The aim here is to find the pressure for which Al3BSb4 (Pmm2) has a density of states near the Fermi level of 0.33 states/eV per atom, to within 0.01 states/eV per atom. Calculations were carried out with VASP at the r2SCAN level. The crystal structures had previously been relaxed with PBEsol. Runs are available at 0, 1.5, 3 and 4.5 GPa and at no other settings.

At 0 GPa, the calculated value is 0.24 states/eV per atom.

Since the first run was made at an extreme setting and the value obtained was too low, the remaining settings all lie on one side. Of these, 3 GPa is the next, and it gives 0.29 states/eV per atom.

A straight line through the last two runs reaches the target at about 5.4 GPa. The nearest available setting is 4.5 GPa, which gives 0.33 states/eV per atom.

This meets the target within the tolerance, and the search is therefore complete.

The table below lists all the calculations described above in the order in which they were carried out.

```
pressure (GPa)  DOS within 0.2 eV of the Fermi level (states/eV per atom)
0                                                                    0.24
3                                                                    0.29
4.5                                                                  0.33
```